Finding the pressure that gives MnCoAs2 (Pmn2_1) a chosen maximum atomic spin moment

Using LAK in VASP, I searched for the pressure at which MnCoAs2 (Pmn2_1) has a maximum atomic spin moment of 2.895 μB, with a tolerance of 0.020 μB. Before these calculations, the structures were relaxed using a different method, PBE. For this part of the report, the only settings that could be modelled were 0, 4, 8 and 12 GPa.

The search began with a run at 0 GPa, giving 3.259 μB. The first run used the setting at one end of the available range, and the value it gave was too high. This meant that only the settings on one side of it were left to try, so the next run used 8 GPa, which gave 3.114 μB. Since the last step did not go far enough, the next run was at 12 GPa, further on. The result is 2.891 μB. The result is within the tolerance of the target, so the search finished after three runs. Interpolation between the runs places exactly 2.895 μB at about 11.93 GPa.